# Finding the thickness of a film with (11-20) faces that gives AlGa3AsP3 (R3m) a chosen ionisation energy

At what thickness of a film with (11-20) faces does the ionisation energy of AlGa3AsP3 (R3m) come to 5.385 eV, give or take 0.009 eV? This search answers the question with PBEsol calculations run in Quantum ESPRESSO. Runs are available at 3.9, 5.8, 7.8 and 9.7 Å and at no other settings.

A first calculation at 7.8 Å returns 5.358 eV. The result is too low, but a single run says nothing about which way to go. A second run at 3.9 Å gives 5.605 eV.

The target is bracketed by the runs at 3.9 Å and 7.8 Å. A run at 5.8 Å, in between, gives 5.380 eV. That is within the tolerance, and the search stops here, after three runs in total.

Each of the runs above appears in the table below, in the order it was made.

| thickness (Å) | ionisation energy (eV) |
|---|---|
| 7.8 | 5.358 |
| 3.9 | 5.605 |
| 5.8 | 5.380 |